The question is which of 12 crystals of space group P4/mmm has a density of states near the Fermi level of 0.293 states/eV per atom, within 0.040 states/eV per atom. We calculate the density of states near the Fermi level with r2SCAN in Quantum ESPRESSO, one candidate at a time. The crystal structures were relaxed beforehand with PBEsol, a different method from the one used for these values. Below is the mean atomic mass of each candidate, which is available before any of the new calculations.

| candidate | mean atomic mass (u) |
|---|---|
| MnFe6Pt | 73.14 |
| WMo3 | 117.92 |
| MnFeNi6 | 57.87 |
| Al2CoCu | 44.11 |
| Fe6NiPt | 73.61 |
| TaNbRu2 | 119.00 |
| NbRu | 96.99 |
| CsTiICl2 | 75.72 |
| TiRu2W | 108.46 |
| WMoSi4 | 65.36 |
| NiPtRu2 | 113.98 |
| NiIrSi4 | 60.54 |

For crystals of space group P4/mmm, previous results suggest that the mean atomic mass and the density of states near the Fermi level tend to rise together: a higher mean atomic mass mostly means a higher density of states near the Fermi level. The search makes use of this.

We started with WMo3, which gives 0.479 states/eV per atom. The result is above the target, which points to a crystal with a lower mean atomic mass. Next is TiRu2W (108.46 u), giving 0.651 states/eV per atom. Against the rule of thumb, TiRu2W takes us further from the target. Clearly the mean atomic mass is not the only factor. Since the value is too high, we picked CsTiICl2, which has a lower mean atomic mass of 75.72 u. The result is 0.277 states/eV per atom. That matches the target of 0.293 states/eV per atom within the tolerance, and the search ends after three runs.